**Tuning the change in volume per atom of ZnAu2GeS4 (I-42m) by pressure**

We want the pressure that brings the change in volume per atom of ZnAu2GeS4 (I-42m) to -3.6 %, give or take 0.2 %. Calculations with PBEsol, run in VASP, are used to find it. For reference, the available settings are 1.5, 3, 4.5 and 6 GPa, and no others.

A first calculation at 6 GPa comes out at -6.4 %. Value too low on the first run, at the limit of the range. With only one side left to try, 3 GPa is the obvious next step. It returns -3.5 %. This meets the target of -3.6 % to within the tolerance, and the search ends. An interpolation between the runs suggests that -3.6 % itself would come at roughly 3.10 GPa.